# Screening crystals that contain boron for a target band gap

Here is how I searched 10 crystals that contain boron for a band gap of 1.977 eV, within 0.080 eV. The runs used HSE06@PBE in GPAW, one candidate at a time. I didn't relax the structures with the method used here. They had been relaxed with PBE beforehand. Each candidate's mean atomic mass was already available:

<table>
<tr><th>candidate</th><th>mean atomic mass (u)</th></tr>
<tr><td>LiBS2 (I-42d)</td><td>20.5</td></tr>
<tr><td>B6As5N (P31m)</td><td>37.8</td></tr>
<tr><td>InBN2 (R3m)</td><td>38.4</td></tr>
<tr><td>AlB5N6 (R3)</td><td>13.8</td></tr>
<tr><td>LiBS2 (R3m)</td><td>20.5</td></tr>
<tr><td>Ga4B3P7 (Cm)</td><td>37.7</td></tr>
<tr><td>GaIn2BN4 (Pm)</td><td>45.8</td></tr>
<tr><td>GaB2P3 (P3m1)</td><td>30.7</td></tr>
<tr><td>AuBS2 (I-42d)</td><td>68.0</td></tr>
<tr><td>YAl3B2N6 (P3m1)</td><td>23.0</td></tr>
</table>

I chose by mean atomic mass. In earlier results for crystals that contain boron, crystals with a higher mean atomic mass mostly have a smaller band gap.

1. The first run was for B6As5N. It gave a band gap of 1.616 eV.
2. The value was too low, so the next candidate needed a lower mean atomic mass. Ga4B3P7 has 37.7 u. Its result was 1.394 eV.
3. Ga4B3P7 went the wrong way, despite the rule of thumb. Mean atomic mass clearly isn't the whole story. The search continued. Since that is too low, GaB2P3, with a lower mean atomic mass of 30.7 u, is next. Result: 0.790 eV.
4. The rule of thumb failed for GaB2P3. Its result moved away from the target, so mean atomic mass doesn't decide everything. The search went on. Since the value is too low, we picked LiBS2 (R3m), which has a lower mean atomic mass of 20.5 u. The result is 1.995 eV.

This one fits, so I stopped here.